For CaCl2 (single layer), the biaxial strain in its plane is to be found at which the mean nearest-neighbour distance comes to 2.773 Å, with a tolerance of 0.002 Å. The runs are done with r2SCAN in GPAW. Runs can be performed at the following settings only: -1.2, 0, +1.2 and +2.4 %.

At +1.2 %, a value of 2.762 Å is found in the first run.
Because stretching a crystal usually moves its atoms apart, a value that is too low indicates on which side the next setting should lie. The setting +2.4 % was taken and yielded 2.774 Å.
The target of 2.773 Å is reached within the tolerance. No further settings were tried.